We want the minimum direct gap of Si3GeO8 (Cmmm) to come to 5.66 eV, give or take 0.01 eV, by changing the strain along [010] under uniaxial stress. Each run is a calculation with HSE06+D3(BJ) in VASP. The atomic positions and cell shapes come from an earlier relaxation with PBE. Only the following settings are available for runs: -2.25, -1.5, -0.75 and 0 %.

A first calculation at 0 % yields 5.59 eV. An initial calculation at the limit of the range gave a value below the target. Only settings in one direction are therefore left, and -1.5 % follows with 5.74 eV.

A straight line through the last two runs reaches the target at about -0.70 %. The nearest available setting is -0.75 %, which gives 5.66 eV. Since this is within the tolerance, the search is finished after three runs.